To find the pressure at which Li (bcc) has an elastic constant C12 of 21.90 GPa, within 0.70 GPa, a series of PBEsol calculations was run in VASP. Only the settings 0, 1, 2 and 3 GPa were available for the runs.

At 3 GPa, the first calculation gives a value of 23.12 GPa. The opening run sat at one end of the available settings, and the value it produced was too high. The remaining candidates all lie on one side, so 2 GPa comes next. Its result is 19.66 GPa. Both neighbouring settings, 2 GPa and 3 GPa, miss the tolerance, although the target of 21.90 GPa lies between their results. The search therefore reports 3 GPa as the closest, with 23.12 GPa. Interpolating linearly between the two results gives an estimate of about 2.6 GPa.